Using PET-MAD-S 1.6+D3(BJ) in UPET 0.3.1, we search for the thickness of a film with (0001) faces at which the mean nearest-neighbour distance of Al2O3 (R-3c) equals 1.789 Å within 0.004 Å. Calculations can be run at 4.4, 8.7, 13.1 and 17.5 Å and at no other settings.

At 4.4 Å, the first run gives 1.733 Å. Since the first run, at an extreme setting, came out too low, settings on only one side are left. Next: 13.1 Å, giving 1.809 Å.

Between 4.4 Å and 13.1 Å lies the target, so we run at 8.7 Å. It gives 1.788 Å. The result meets the target of 1.789 Å within tolerance, and the search is complete.